Finding the strain along [001] under uniaxial stress that sets the density of Ti3WSi4 (Pmm2)

We seek the strain along [001] under uniaxial stress that brings the density of Ti3WSi4 (Pmm2) to 6.17 g/cm³. The tolerance is 0.01 g/cm³. Calculations use PBE in VASP 6.6.1. Calculations are available only at -4.5, -3, -1.5 and 0 %.

The first run, at 0 %, gives 6.12 g/cm³. The value so far is too low. Since stretching a crystal usually lowers its density, the next run uses −3 %. It gives 6.18 g/cm³.

This value is close enough to 6.17 g/cm³. The search is complete after two runs. An interpolation between the runs places exactly 6.17 g/cm³ at about −2.50 %.